## Adjustment of biaxial strain in the (0001) plane toward a set in-plane stress for NaNbO3 (R-3)

The aim was to find the biaxial strain in the (0001) plane at which the in-plane stress of NaNbO3 (R-3) reached −6.19 GPa, within 0.60 GPa. Calculations with PBEsol in CP2K were used. Runs were possible only at -2, -1, +1 and +2 %.

A first calculation at −1 % returned −2.71 GPa. The last value came out too high. As more stretching needs more tensile stress, the appropriate side was clear, and −2 % produced −5.82 GPa. That met the target of −6.19 GPa within the tolerance, which closed the search.